The pressure at which BeO (wurtzite) has a c-axis thermal expansion coefficient at 300 K of 3.51 ×10⁻⁶/K (tolerance 0.06 ×10⁻⁶/K) is determined from a series of PBEsol calculations with VASP. Calculations are available only at 0, 3, 6 and 12 GPa.

Starting at 0 GPa, the value obtained is 3.99 ×10⁻⁶/K. Run 1 was placed at a boundary setting and returned a value above the target. All remaining candidates lie on one side of it. The next run, at 6 GPa, returned 3.31 ×10⁻⁶/K. A straight line through the last two results puts the target near 4.2 GPa. At 3 GPa, the nearest setting available, the value is 3.62 ×10⁻⁶/K. The target 3.51 ×10⁻⁶/K lies between the results for 3 GPa and 6 GPa, which are adjacent settings. Neither is within the tolerance. Of the two, 3 GPa is closer (3.62 ×10⁻⁶/K). A straight line between them gives about 4.1 GPa for the target.